At which pressure does the lattice parameter a of Mg2Sn (antifluorite) reach 6.763 Å, within 0.010 Å? SCAN calculations in VASP 6.6.1 answer this. The entries for this crystal cover 0, 1.5, 3, 4.5 and 6 GPa and no other settings.

First run: 1.5 GPa, giving 6.689 Å. The last result is too low. As pressure usually shortens the lattice parameters, the next candidate is 0 GPa, whose run gives 6.759 Å. The result lies within the tolerance, and the search stops here.